Exercise: finding a wanted effective electron mass among crystals that contain cadmium

Exercise: search 11 crystals that contain cadmium for an effective electron mass of 0.428 mₑ. The tolerance is 0.010 mₑ. We calculate one candidate at a time with PBE+D3 in SIESTA 5.4.2. The geometries used here come from an earlier relaxation with PBE. Earlier calculations provide one number per candidate, the minimum direct gap. The table shows them.

| candidate | structure | minimum direct gap (eV) |
|---|---|---|
| MgZn2CdO4 | R3m | 0.6 |
| AlInCdO4 | R3m | 1.0 |
| Mg4CdO5 | Immm | 2.6 |
| Cd2B2O5 | P-1 | 2.5 |
| MgZn2CdTe4 | Pm | 1.3 |
| Cd3TeSeS | Imm2 | 0.6 |
| Cs2CdSnI6 | P4/m | 1.5 |
| Zn6Cd2Te2SeS5 | Cmm2 | 1.0 |
| ZnCdHgS3 | Cm | 0.8 |
| Mg3Zn3Cd2O8 | P3m1 | 0.7 |
| Zn2Cd3TeSe4 | Cm | 0.7 |

Earlier results for crystals that contain cadmium show a trend. Those with a larger minimum direct gap mostly have a larger effective electron mass. We use this to guide the choice. The first candidate is MgZn2CdO4. Its effective electron mass comes out as 0.166 mₑ. Too low. Next comes Cd2B2O5, with a larger minimum direct gap of 2.5 eV. It yields 0.435 mₑ. The result agrees with the target 0.428 mₑ within the tolerance. The search ends with this crystal after two runs.